We seek the strain along [111] under uniaxial stress at which Ba2TaBiO6 (Fm-3m) has a band gap of 2.56 eV, to within 0.01 eV, and determine it with PBE calculations in SIESTA 5.4.2. Only a discrete set of settings can be examined here, namely 0, +1, +2 and +3 %.

We begin at +2 % and obtain 2.63 eV.

The value is too high. Since one run alone does not show which way to go, we make a second at +3 %, which gives 2.56 eV.

With this result inside the tolerance, the search is complete. It took two runs.